We want to find the thickness of a film with (101) faces at which NiPt (P4/mmm) has a density of states near the Fermi level of 1.58 states/eV per atom, allowing 0.01 states/eV per atom either way. Each run is a calculation with PBE in VASP 6.6.1. Runs are available at 4.3, 8.7, 13 and 17.4 Å and at no other settings.

A first calculation at 4.3 Å yields 1.81 states/eV per atom. The value from the first run, made at the end of the range, is too high. The remaining settings all lie on one side, so 8.7 Å comes next. It yields 1.58 states/eV per atom. This lies within the tolerance, so we are done.